Among 14 crystals of space group Pnma, the one with a Debye temperature of 610 K, within 10 K, is sought. The Debye temperature is calculated for one candidate at a time with PBEsol in Quantum ESPRESSO. For all candidates, the mean atomic mass is available beforehand. The values are listed below.

| candidate | mean atomic mass (u) |
|---|---|
| ZrPdSi | 75 |
| HfPtSi | 134 |
| CaF2 | 26 |
| BaH2 | 46 |
| HfPdSi | 104 |
| SrZrO3 | 45 |
| PtSi | 112 |
| CaH2 | 14 |
| TiO2 | 27 |
| ZrPtSi | 105 |
| MgH2 | 9 |
| TiPdSi | 61 |
| BaCl2 | 69 |
| ZrSi | 60 |

The choice of the next candidate was guided by earlier results for crystals of space group Pnma, according to which the Debye temperature mostly falls as the mean atomic mass rises. A first calculation is performed for ZrSi and yields a Debye temperature of 530 K. This result is too low, so a crystal with a lower mean atomic mass is taken next: SrZrO3, with a mean atomic mass of 45 u. It gives 550 K. Since the value is too low, the search moves to a lower mean atomic mass. For TiO2, with 27 u, 391 K is obtained. The rule of thumb is not followed by TiO2, whose result moved away from the target. Factors other than the mean atomic mass therefore play a role, and the search is continued. With the result below the target, MgH2 is selected next for its lower mean atomic mass of 9 u. This yields 701 K. The straight line through the latest two results reaches the target near a mean atomic mass of 14 u. CaH2, whose mean atomic mass of 14 u is the closest of the remaining candidates, is calculated next and gives 606 K. With 606 K, the value for CaH2 lies within the tolerance of the target of 610 K, and the search is concluded.